## Tuning the minimum direct gap of BiVO4 (P4/nbm) by biaxial strain in the (001) plane

The aim is to find the biaxial strain in the (001) plane that brings the minimum direct gap of BiVO4 (P4/nbm) to 1.47 eV, within 0.01 eV. Each run is a WC calculation in SIESTA. All geometries had been relaxed with PBEsol prior to the calculations reported here. For reference, the available settings are -2, -1, 0, +1 and +2 %, and no others.

The search starts at 0 %, with a result of 1.41 eV.

The first value falls short of the target. A second run at +1 % shows the direction of change and gives 1.44 eV.

The last two points define a straight line that meets the target at about +2.0 %. At +2 %, the closest available setting, the value is 1.47 eV.

The result meets the target within the tolerance, which ends the search after three runs.